The task is to find the strain along [010] under uniaxial stress at which the density of WSiGe (Amm2) reaches 11.29 g/cm³, within 0.01 g/cm³. We answer this with AM05 calculations in VASP 6.6.1. Calculations are limited to this set: -1, 0, +1 and +2 %.

We start at 0 % and get 11.22 g/cm³. We know that stretching a crystal usually lowers its density. With the current value too low, that points towards -1 %, and the run there gives 11.30 g/cm³. This value is close enough to the target, and we stop after two runs.